Screening crystals of three elements for a target minimum direct gap

Target: a minimum direct gap of 4.632 eV, within 0.200 eV, among 11 crystals of three elements. Each candidate is calculated in turn with r2SCAN+SOC in the unnamed plane-wave code.

The mean nearest-neighbour distance of each candidate is known from earlier calculations:

| candidate | structure | mean nearest-neighbour distance (Å) |
|---|---|---|
| Na3VO4 | I-42m | 1.9327 |
| TiSi2O6 | C222 | 1.6350 |
| HfSF2 | P4/mmm | 2.1537 |
| Ca3SiS | P3m1 | 2.8865 |
| InCuTe2 | I-42d | 2.6461 |
| Zr3HfO8 | P4/mmm | 2.1985 |
| BaAgP | P6_3/mmc | 2.8747 |
| YB3O6 | Ibam | 1.4745 |
| KYF4 | R-3m | 2.2956 |
| NaTaO3 | cubic perovskite | 2.1348 |
| Zn4SeS3 | P3m1 | 2.3474 |

Earlier results for crystals of three elements show that those with a larger mean nearest-neighbour distance mostly have a smaller minimum direct gap, which guides the choice.

We start with Zn4SeS3, which gives 2.099 eV.

The value is below the target. A candidate with a smaller mean nearest-neighbour distance, Na3VO4 at 1.9327 Å, gives 4.503 eV.

This lies within tolerance, so this crystal is the one sought.